A search among crystals of space group P4/mmm that contain palladium for a prescribed elastic constant C13

Among 9 crystals of space group P4/mmm that contain palladium, one with an elastic constant C13 within 2 GPa of 170 GPa is sought. Calculations are performed with r2SCAN in VASP for a single candidate at a time.

The volume per atom of each candidate is known from earlier calculations and is listed below.

\begin{tabular}{lr}
\hline
candidate & volume per atom (Å³) \\
\hline
Zr3Pd5 & 17.59 \\
Ti3Pd5 & 15.40 \\
NiPd & 12.94 \\
Hf3Pd5 & 17.10 \\
AuPd2Sn & 16.97 \\
HgPd & 17.69 \\
LaPd2Sn & 21.44 \\
PdPt & 15.11 \\
CdPd & 17.05 \\
\hline
\end{tabular}

In earlier results for crystals of space group P4/mmm that contain palladium, the crystals with a larger volume per atom mostly have a lower elastic constant C13. The search makes use of this.

The search begins with LaPd2Sn, which gives 74 GPa. This is too low, so a crystal with a smaller volume per atom is taken next. The choice is Ti3Pd5, with a volume per atom of 15.40 Å³, and it gives 133 GPa. The value is below the target. A smaller volume per atom is therefore sought, and NiPd (12.94 Å³) is calculated next, giving 169 GPa. For NiPd the result is 169 GPa, sufficiently close to 170 GPa, and the search concludes after three runs.